The task here is to find the pressure at which Na2PdC2 (P-3m1) has a lattice parameter c of 5.157 Å, allowing 0.003 Å either way. The calculations use PBEsol in GPAW. The settings at which I am able to carry out runs are 0, 2.5, 5 and 10 GPa.

A run at 0 GPa comes first, and it yields 5.213 Å. My result is too high at this point. Since pressure usually shortens the lattice parameters, the next setting should be 5 GPa. It gives 5.182 Å. A linear estimate based on the last two runs gives about 9.0 GPa. Since 10 GPa is the nearest setting available, I run it and find 5.156 Å. The result is close enough to the target, so I end the search after three runs.